At which pressure does the lattice parameter c of GaBN2 (Aem2) reach 4.7755 Å, within 0.0020 Å? This is answered here by calculations with r2SCAN+rVV10 in VASP 6.6.1. For this question, results exist at 0, 1, 2 and 4 GPa only.

We begin at 0 GPa, where the calculation gives 4.7924 Å.

Because pressure usually shortens the lattice parameters, a result that is too high tells us which side to search on. The next run uses 2 GPa and gives 4.7749 Å.

The value is within the tolerance, which completes the search after two runs.